## Finding a crystal with a given elastic constant C44 among crystals of space group R-3m

Which of 9 crystals of space group R-3m has an elastic constant C44 of 118 GPa, to within 4 GPa? Calculations with SevenNet-0 in SevenNet 0.13.0, one candidate at a time, answer this.

The table below lists the volume per atom for each candidate, taken from earlier calculations.

```
candidate   volume per atom (Å³)
NaInF4                     13.39
Co3Sn2Te2                  18.73
In2TeS                     27.27
MnFeCo3Ni3                 11.10
YAl4N5                      9.75
InAg3O2                    18.48
ScTaC2                     12.06
Zr3Si3N8                   11.10
NaBiO2                     15.57
```

In earlier work on crystals of space group R-3m, the elastic constant C44 has generally been lower where the volume per atom is larger, so we pick candidates with that in mind. The search begins with InAg3O2, giving 3 GPa. Since the value is too low, a crystal with a smaller volume per atom comes next. That is MnFeCo3Ni3, at 11.10 Å³, and it yields 40 GPa. The value falls short of the target, which points to a smaller volume per atom. The next candidate is YAl4N5, with 9.75 Å³, giving 117 GPa. This crystal is the one sought, which ends the search after three runs.